# Search of films with (0001) faces for a given electron affinity

Target: electron affinity of 1.2 eV, tolerance 0.2 eV, among 12 films with (0001) faces. Electron affinity is computed per candidate, using r2SCAN in the unnamed code.

For each candidate, band gap is already known from earlier calculations:

| candidate | crystal structure | film | band gap (eV) |
|---|---|---|---|
| SnO2(0001) | P3_221 | 10.4 Å | 2.343 |
| MgNiO3(0001) | R-3 | 13.5 Å | 1.144 |
| Sn3N4(0001) | P6_3/m | 6.9 Å | 0.623 |
| LaOF(0001) | R-3m | 13.4 Å | 4.473 |
| MgTiO3(0001) | R-3 | 14.0 Å | 2.885 |
| MgGeO3(0001) | R-3 | 4.6 Å | 3.939 |
| C(0001) | P6_3/mmc | 10.4 Å, H-capped | 2.842 |
| Si3N4(0001) | P6_3/m | 7.3 Å | 2.394 |
| ScInO3(0001) | R-3 | 14.2 Å | 3.494 |
| TiCoO3(0001) | R-3 | 9.3 Å | 1.056 |
| Y2O3(0001) | P-3m1 | 17.4 Å | 4.843 |
| Sc2O3(0001) | R-3c | 7.2 Å | 5.405 |

The choice follows a trend seen before in films with (0001) faces. A larger band gap there mostly means a smaller electron affinity. Sn3N4(0001) is run first and gives 5.4 eV. The result is above target, so MgGeO3(0001), with a larger band gap of 3.939 eV, is next. It gives 1.2 eV. The result is close enough to 1.2 eV, so this crystal is the one. Search finished.